Target: a lattice parameter a of 4.3074 Å (tolerance 0.0070 Å) for Sb2Se3 (single layer), to be reached by adjusting the share of Se replaced by Te. Method PBE+D3, code SIESTA 5.4.2. Runs are possible at 0, 33.3, 66.7, 83.3 and 100 % only.

At 100 %, the result is 4.3278 Å. Because the first run sat at the edge of the range and its value was too high, the search can only move in one direction. 83.3 % is next and yields 4.2932 Å. The search ends without a match. Interpolating linearly between 83.3 % and 100 % puts 4.3074 Å near 90 %, but no available setting lies there. 83.3 % comes closest, at 4.2932 Å.